Crystal selection by effective electron mass among crystals of space group I-42d

This search determines which of 12 crystals of space group I-42d reaches an effective electron mass of 0.44 mₑ within 0.02 mₑ. The effective electron mass is obtained with PBE in CP2K, for one candidate per run. The candidates and their minimum direct gap, as obtained in earlier calculations:

| candidate | minimum direct gap (eV) |
|---|---|
| AgBO2 | 1.65 |
| GeO2 | 3.77 |
| LiBS2 | 2.70 |
| Si2PbN4 | 1.19 |
| GeSn2N4 | 0.50 |
| AlCuS2 | 1.62 |
| ZnSnP2 | 0.67 |
| MgHfAs2 | 1.68 |
| Hf2GeN4 | 1.81 |
| AgBS2 | 2.40 |
| Hf2SiN4 | 1.77 |
| LiGaSe2 | 1.92 |

For crystals of space group I-42d, earlier results indicate that minimum direct gap and effective electron mass mostly rise together: a larger minimum direct gap goes with a larger effective electron mass. This relation is used to select candidates. For GeO2, the first crystal calculated, the effective electron mass comes out as 0.52 mₑ. Since the value exceeds the target, the search moves to a smaller minimum direct gap. LiBS2, at 2.70 eV, gives 0.43 mₑ. This crystal meets the criterion, which concludes the search.